The question is which of 11 crystals of space group R-3m has an elastic constant C12 of 196.1 GPa, within 5.0 GPa. I calculate the elastic constant C12 with PET-MAD-S 1.6+D3(BJ) in UPET, one candidate at a time.

From earlier calculations, the candidates have the following values of mean nearest-neighbour distance.

| candidate | mean nearest-neighbour distance (Å) |
|---|---|
| YSc2Al2N5 | 2.16 |
| La2SeCl2F2 | 2.69 |
| MgGeN2 | 2.06 |
| YAlN2 | 2.19 |
| Sb2Te3 | 3.02 |
| ScAl2InN4 | 2.11 |
| NaSbF4 | 2.27 |
| BaCdCl2F2 | 2.47 |
| LiLaBr4 | 3.00 |
| Zr3Si3N8 | 1.97 |
| MgBr2 | 2.67 |

The choice follows a trend from earlier results for crystals of space group R-3m: a larger mean nearest-neighbour distance mostly comes with a lower elastic constant C12.

My first calculation is for YSc2Al2N5 and gives 125.0 GPa.

Since the result lies below the target, I pick Zr3Si3N8, whose mean nearest-neighbour distance is smaller at 1.97 Å. It gives 193.5 GPa.

That is within the tolerance, so this is the crystal the search was for.